## Adjustment of thickness of a film with (11-20) faces to reach the required minimum direct gap of AgHF2 (R-3m)

At which thickness of a film with (11-20) faces does the minimum direct gap of AgHF2 (R-3m) come to 1.844 eV, within 0.040 eV? PBEsol calculations in VASP were used to find out. Only the settings 3.7, 5.5, 7.4 and 9.2 Å were available for runs.

The search started at 5.5 Å, which gave 1.996 eV. Too high. A further run at 9.2 Å was made to establish the direction and returned 1.709 eV. Since the results at 5.5 Å and 9.2 Å bracketed the target, the next run was at 7.4 Å, between them. This gave 1.839 eV. The search ended at 7.4 Å, where 1.839 eV met the target. It required three runs in all.